Which of 15 films that contain tellurium has an ionisation energy of 5.055 eV, within 0.050 eV? The ionisation energy is calculated with PBEsol in Quantum ESPRESSO 7.5, one candidate at a time.

Known values of the band gap, from earlier calculations:

```
candidate          crystal structure                    film  band gap (eV)
Pb4TeSe2S(100)                  C2/m                  14.2 Å            1.0
Pb3TeSeS(110)                   I4mm                   9.3 Å            0.7
Mg3Te2S(110)                       –  12 Å, S at the surface            0.6
Mg2HgTe2Se(100)                 Imm2                   9.0 Å            1.5
Cd5TeSeS3(11-20)                 R3m                   8.5 Å            1.4
ZnTe(110)                zinc blende                  12.8 Å            1.7
GePb4Te4Se(11-20)                R3m                   6.6 Å            0.5
Cd3Te2S(110)                       –  14 Å, S at the surface            0.8
Hg3Te2S(11-20)                  P3m1                   4.5 Å            1.2
GaAgTe2(110)                   I-42d                   6.7 Å            0.8
TeO2(010)                 P2_12_12_1                   9.9 Å            2.8
Zn5TeS4(100)                   I-4m2                   5.9 Å            1.3
Te5Se(100)                        C2                  11.8 Å            0.6
SrGeTeO6(11-20)                 P312                  10.2 Å            1.7
CdHg4Te5(11-20)                  R3m                   6.9 Å            0.8
```

Earlier results for films that contain tellurium show that those with a larger band gap mostly have a higher ionisation energy. This guides the choice of candidate. First: SrGeTeO6(11-20). Result: 6.879 eV. That is too high, so the next candidate has a smaller band gap: GePb4Te4Se(11-20), at 0.5 eV. It gives 4.616 eV. Linear estimate: a band gap of about 0.7 eV. Nearest remaining candidate: Pb3TeSeS(110), at 0.7 eV. Result: 4.432 eV. Pb3TeSeS(110) goes against the rule of thumb: its result lies further from the target. The band gap alone does not decide. The search goes on. Since the value is too low, Zn5TeS4(100) is tried next for its larger band gap of 1.3 eV. It gives 5.010 eV. A match. Search finished after four runs.